The goal is a band gap of 6.136 eV for LiF (rock salt), within 0.100 eV. We look for the share of Li replaced by Na that gives it. The runs use PBE in the unnamed plane-wave code. Nothing between the listed points is computed. The available settings are 0, 25, 75 and 100 %.

First try: 25 %. That gives 7.616 eV. The result is too high. We need a second point to see the trend. At 75 % we get 6.427 eV. The trend is right. We just need more of it, so we run at 100 %. That gives 6.087 eV. That does it. At 100 % we get 6.087 eV, which counts as 6.136 eV. We needed three runs.

All the runs are collected in the table that follows. The order is the order in which they were made.

| share replaced (%) | band gap (eV) |
|---|---|
| 25 | 7.616 |
| 75 | 6.427 |
| 100 | 6.087 |